Which of 10 crystals of three elements has a longitudinal speed of sound of 5.28 km/s, to within 0.10 km/s? The longitudinal speed of sound is obtained candidate by candidate from MACE-MPA-0 calculations in MACE. From earlier calculations, the candidates have the following values of mean nearest-neighbour distance.

| candidate | structure | mean nearest-neighbour distance (Å) |
|---|---|---|
| NbCuO3 | R-3c | 2.010 |
| InPbO3 | cubic perovskite | 2.278 |
| TaAl2Rh | P4/mmm | 2.755 |
| CoNi2Mo2 | I4mm | 2.512 |
| MnZn3O4 | Pm-3m | 2.196 |
| MgSnAs2 | I-42d | 2.641 |
| ZrHf3N4 | P4/mmm | 2.250 |
| Zr2GeO6 | P-3m1 | 2.112 |
| CsGaCl3 | cubic perovskite | 2.832 |
| LaAuO2 | Pnnm | 2.131 |

Earlier calculations on crystals of three elements indicate that mean nearest-neighbour distance and longitudinal speed of sound mostly move in opposite directions: a larger mean nearest-neighbour distance usually accompanies a lower longitudinal speed of sound. The candidates are chosen accordingly.

The first candidate is CoNi2Mo2, with a longitudinal speed of sound of 5.48 km/s.

This is too high, so a crystal with a larger mean nearest-neighbour distance is taken next: TaAl2Rh, whose mean nearest-neighbour distance is 2.755 Å. It gives 5.34 km/s.

This crystal thus meets the target of 5.28 km/s within the tolerance and ends the search after two runs.